### Search over pressure for a chosen lattice parameter c in ScInSeO2 (P2/m)

Runs with AM05 in SIESTA 5.4.2 are used to locate the pressure at which the lattice parameter c of ScInSeO2 (P2/m) equals 5.9128 Å, within 0.0200 Å. Runs can be set up at 0, 5, 10, 15 and 20 GPa. Intermediate settings are not possible.

The first calculation, at 0 GPa, yields 6.1553 Å.

Current value: too high. Since pressure usually shortens the lattice parameters, the next setting is 10 GPa. Result: 5.9133 Å. The target was 5.9128 Å, and this result is within tolerance. Done.